Target: a density of 8.787 g/cm³ (tolerance 0.008 g/cm³) for CuBiTeO (P4/nmm), adjusted through the biaxial strain in the (001) plane. Method: r2SCAN, VASP. The computed settings are restricted to -1, -0.5, 0, +0.5 and +1 %.

At 0 %, the first calculation yields 8.827 g/cm³. The result is too high. The side of the next step is fixed by the fact that stretching a crystal usually lowers its density, and the run at +1 % gave 8.747 g/cm³. The last two results, connected by a straight line, meet the target at about +0.50 %. At +0.5 %, the closest available setting, the result is 8.786 g/cm³. This meets the target within the tolerance, so the search terminates.